From a set of 16 crystals that contain yttrium, a crystal with a mean nearest-neighbour distance of 3.039 Å (tolerance 0.040 Å) is sought. The calculations are carried out with HISS in the unnamed code, for one candidate at a time.

The values of the mean atomic mass, known beforehand for all candidates, are given in the table below.

| candidate | mean atomic mass (u) |
|---|---|
| YGaO3 (R-3c) | 41 |
| Y2NiO4 (I4/mmm) | 43 |
| Y2C (R-3m) | 63 |
| GdYSc2O6 (Pmn2_1) | 43 |
| Y3Zn2Pd (P4/mmm) | 84 |
| Y3N2 (R-3m) | 59 |
| Y2O3 (P-3m1) | 45 |
| Y2TaN3O (Immm) | 60 |
| YTe (WC type) | 108 |
| LaYO3 (C2/m) | 55 |
| Y3InO (Pm-3m) | 80 |
| Y2Sc2InN5 (C2/m) | 45 |
| Y3Zn2Ag (P4/mmm) | 84 |
| YCuTe2 (I-42d) | 102 |
| Y3Zn2Cu (P4/mmm) | 77 |
| Y3ScO (Pm-3m) | 66 |

The search is guided by earlier results for crystals that contain yttrium: in these, a higher mean atomic mass is mostly accompanied by a larger mean nearest-neighbour distance.

1. The initial calculation, for GdYSc2O6, returns 2.115 Å.
2. This lies below the target. With its higher mean atomic mass of 84 u, Y3Zn2Pd is calculated next and gives 3.062 Å.

The result is within the tolerance, and the search ends with this crystal.